This search looked for the strain along [100] under uniaxial stress that gave SiGe3O8 (C2/m) a minimum direct gap of 2.467 eV, within 0.010 eV. The minimum direct gap was calculated with PBE, using Quantum ESPRESSO 7.5. All crystals had first been relaxed with PBEsol, and these structures were then used for the calculations. We were able to run the calculations at -2.4, -1.6, -0.8 and 0 % and at no other settings.

The search began at -0.8 %, with a result of 2.405 eV. The value was below the target. Since one run could not show the direction, a second run was made at -2.4 %, which gave 2.499 eV. A straight line through the last two runs reached the target at about -1.86 %. The nearest available setting was -1.6 %, which gave 2.443 eV. The search ended without a suitable setting. The target of 2.467 eV lay between the results for -2.4 % and -1.6 %, which are neighbouring settings, but neither result was within the tolerance. The closer one was -1.6 %, with 2.443 eV, and a straight line between the two results reached the target at about -1.94 %.

The runs were recorded in the table below in the same order as they were made.

| strain (%) | minimum direct gap (eV) |
|---|---|
| -0.8 | 2.405 |
| -2.4 | 2.499 |
| -1.6 | 2.443 |